This section determines which biaxial strain in the (001) plane brings the minimum direct gap of KNbSO2 (P4mm) to 1.84 eV within 0.01 eV, using PBEsol in ABINIT 10.8.3. The structures were taken from an earlier relaxation with PBE. Calculations are available only at 0, +1.5, +3 and +4.5 %.

At +1.5 %, the starting point, the value is 1.75 eV. A value below the target after one run leaves the direction open, so the next run is placed at +3 %. The result is 1.84 eV. This satisfies the tolerance around the target 1.84 eV, and the search concludes after two runs.